The volume per atom of AgGaS2 (R-3m) as a function of share of Ga replaced by In: locating the target

For AgGaS2 (R-3m), we are looking for the share of Ga replaced by In that gives a volume per atom of 23.909 Å³ within 0.200 Å³. Each run is an r2SCAN calculation in the unnamed plane-wave code. Only 0, 33.3, 66.7 and 100 % are open to us as settings for the runs.

First up is the run at 0 %, which gives 20.391 Å³. A value that is too low from the very end of the range narrows things down to one side. Our next run therefore used 66.7 %, and it returned 22.771 Å³. From the last two points, a straight line hits the target at roughly 99 %. The closest setting on offer is 100 %, with a result of 24.026 Å³. This is close enough to the target of 23.909 Å³, and we stop after three runs.